Question: which of 12 crystals with the rock-salt structure reaches a band gap of 5.6 eV, within 0.2 eV? I compute candidates one by one using HSE06@PBE in GPAW. The geometries come from an earlier relaxation with PBEsol. For guidance, here is the mean atomic mass of each candidate, known beforehand.

| candidate | mean atomic mass (u) |
|---|---|
| CaTe | 83.8 |
| RbBr | 82.7 |
| MgSe | 51.6 |
| NaF | 21.0 |
| TlF | 111.7 |
| KI | 83.0 |
| CsH | 67.0 |
| TlCl | 119.9 |
| LiH | 4.0 |
| BeO | 12.5 |
| RbH | 43.2 |
| MgO | 20.2 |

For crystals with the rock-salt structure, earlier results show mean atomic mass and band gap mostly moving in opposite directions: a higher mean atomic mass usually means a smaller band gap. I pick candidates accordingly.

I start with KI, which gives 4.9 eV. Below the target, so the next candidate should have a lower mean atomic mass. RbBr, at 82.7 u, gives 5.5 eV. This crystal fits the requirement. Search complete.